## Determination of the pressure at which CaS (rock salt) attains a specified volume per atom

Which pressure gives CaS (rock salt) a volume per atom of 21.42 Å³, to a tolerance of 0.09 Å³? Runs with r2SCAN in VASP 6.6.1 settle the question. Results can be obtained at 0, 1.5, 3 and 6 GPa and at no other setting.

At 0 GPa, the starting point, the result is 23.20 Å³. It is known that pressure lowers the volume per atom. With the current value too high, the appropriate next setting is therefore 3 GPa, giving 22.19 Å³. From the last two runs, a linear estimate puts the target at about 5.3 GPa. At 6 GPa, the nearest setting to this, the result is 21.36 Å³. The result meets the target within the tolerance, and the search stops here, after three runs.

All runs are summarised in the table below, in chronological order.

| pressure (GPa) | volume per atom (Å³) |
|---|---|
| 0 | 23.20 |
| 3 | 22.19 |
| 6 | 21.36 |